**Screening crystals that contain molybdenum by volume per atom**

We want to find, among 11 crystals that contain molybdenum, a crystal whose volume per atom is 19.9 Å³, allowing 0.4 Å³. The volume per atom is calculated for one candidate after another with PBE in GPAW 26.7.0. The table below lists the known mean atomic mass of each candidate.

| candidate | mean atomic mass (u) |
|---|---|
| LaMnTlMoO6 (F-43m) | 59.02 |
| MoSn2 (I4/mmm) | 111.12 |
| TaMoB2 (R-3m) | 74.63 |
| HfMoSi (P3m1) | 100.84 |
| Hf2WMoN4 (P-6m2) | 86.60 |
| TiMoPb2O6 (Fm-3m) | 65.42 |
| TiAlMo2 (P4/mmm) | 66.69 |
| TiMoCN (R3m) | 42.46 |
| VMo (Cmmm) | 73.45 |
| W3Mo (P2/m) | 161.87 |
| IrMoTe2Se2 (P2/m) | 116.89 |

For crystals that contain molybdenum, earlier results suggest that where the mean atomic mass is higher, the volume per atom is mostly larger as well. That points us toward the next candidate.

1. We start with LaMnTlMoO6, which gives 12.8 Å³.
2. Since the value is too low, we pick a candidate with a higher mean atomic mass. That is IrMoTe2Se2, at 116.89 u, which yields 22.5 Å³.
3. A straight line through the last two results puts the target at a mean atomic mass of about 101.38 u. Of the remaining candidates, HfMoSi comes nearest (100.84 u), and it gives 18.0 Å³.
4. Treating the last two results as lying on a straight line, we expect the target near a mean atomic mass of 107.62 u. We take MoSn2, whose mean atomic mass of 111.12 u is closest, and get 19.8 Å³.

This is the crystal we were looking for, and the search ends here.